### Which pressure gives TiCu3O4 (P2/m) the density we want?

Using MACE-MPA-0 in MACE 0.3.16, we search for the pressure at which the density of TiCu3O4 (P2/m) equals 5.294 g/cm³ within 0.010 g/cm³. You can only run the calculation at the following settings: 0, 1.5, 3 and 4.5 GPa.

The first run, at 0 GPa, gives 5.222 g/cm³. At this point the result is too low, and pressure raises the density. The search therefore continues with 3 GPa, which yields 5.372 g/cm³. A straight line through the last two runs reaches the target at about 1.4 GPa. The nearest available setting is 1.5 GPa, which gives 5.297 g/cm³. That is close enough to the target of 5.294 g/cm³, and we stop after three runs.

All runs so far are summarised below, listed in the order in which they were made.

| pressure (GPa) | density (g/cm³) |
|---|---|
| 0 | 5.222 |
| 3 | 5.372 |
| 1.5 | 5.297 |